Finding a specified mean nearest-neighbour distance among crystals that contain niobium

This protocol describes a search through 9 crystals that contain niobium for a mean nearest-neighbour distance of 2.775 Å, within 0.020 Å. The candidates are calculated one by one with UPET 0.3.1 at the PET-OMAD-S level. The following table gives the known mean atomic mass of the candidates.

| candidate | structure | mean atomic mass (u) |
|---|---|---|
| NbWS4 | Cmmm | 67 |
| Ti3NbSi4 | Pmmm | 44 |
| HfTaNb4N6 | Amm2 | 68 |
| Nb8CN7 | C2/m | 53 |
| HfNbSi2O8 | P2 | 38 |
| TaNbSb2 | Pc | 129 |
| Nb2SiC | Pmmn | 56 |
| TiNb3N4 | Pm-3m | 48 |
| Na2TaNbO6 | P4/mmm | 42 |

Earlier results for crystals that contain niobium show that those with a higher mean atomic mass mostly have a larger mean nearest-neighbour distance. This guides the choice of the next candidate.

The first calculation, for TiNb3N4, gives 2.174 Å. Too low. The next candidate should have a higher mean atomic mass, so we take TaNbSb2, whose mean atomic mass is 129 u. Result: 2.768 Å. This crystal is therefore the one we were looking for, and the search ends after two runs.